Selection of crystals of four elements with a given mean nearest-neighbour distance

We search 8 crystals of four elements for a mean nearest-neighbour distance of 2.86 Å, within 0.02 Å, calculating one candidate at a time with SG4 in VASP. The table below gives the known mean atomic mass of every candidate.

<table>
<tr><th>candidate</th><th>structure</th><th>mean atomic mass (u)</th></tr>
<tr><td>CdPbAsP</td><td>I2_12_12_1</td><td>106.38</td></tr>
<tr><td>BaScGeF</td><td>P4/nmm</td><td>68.48</td></tr>
<tr><td>Al4GaAs3P2</td><td>I-4m2</td><td>46.44</td></tr>
<tr><td>AlCuSeS</td><td>I2_12_12_1</td><td>50.39</td></tr>
<tr><td>Ba2GaIn3O8</td><td>P3</td><td>58.35</td></tr>
<tr><td>CuAgAuSn</td><td>Pmmm</td><td>121.77</td></tr>
<tr><td>CdHgSeS</td><td>Pmm2</td><td>106.01</td></tr>
<tr><td>MgAlGaO4</td><td>Imma</td><td>26.43</td></tr>
</table>

Earlier results for crystals of four elements show that those with a higher mean atomic mass mostly have a larger mean nearest-neighbour distance. This trend guides the choice of candidates.

The first candidate is AlCuSeS, with a mean nearest-neighbour distance of 2.30 Å. This lies below the target. With its higher mean atomic mass of 106.38 u, CdPbAsP is calculated next and gives 2.59 Å. Being below the target, this calls for a higher mean atomic mass. CuAgAuSn, at 121.77 u, gives 2.86 Å. This crystal satisfies the tolerance and is the one looked for, and the search concludes after three runs.